**The band gap of crystals that contain boron and the choice of a crystal**

Here the search runs over 11 crystals that contain boron. The aim is a band gap of 0.6 eV, within 0.1 eV, and each candidate is calculated separately with r2SCAN+D4 in the unnamed code.

Earlier calculations give the formation energy of every candidate. These values are collected in the following table.

```
candidate    structure  formation energy (eV/atom)
B2PN             P-6m2                       0.123
B3PN2           Cmc2_1                      -0.636
SiBPN4              R3                      -0.992
BP         zinc blende                      -0.505
GaBSbN           P-6m2                       0.584
InAg2BS4           I-4                      -0.511
B2PN            Pmn2_1                      -0.394
GaBAsN           P-6m2                       0.077
B3P2N           Cmc2_1                      -0.476
GaBPN            P-6m2                      -0.154
B6P5N             P31m                      -0.448
```

Within crystals that contain boron, earlier results show a higher formation energy mostly paired with a smaller band gap, and this is what guides the choice here. For GaBSbN, the first candidate, the calculation gives a band gap of 0.0 eV. The value falls short, so we pick B2PN (P-6m2), whose formation energy is lower at 0.123 eV/atom. It yields 0.6 eV. At 0.6 eV, B2PN (P-6m2) meets the target of 0.6 eV, so the search is complete.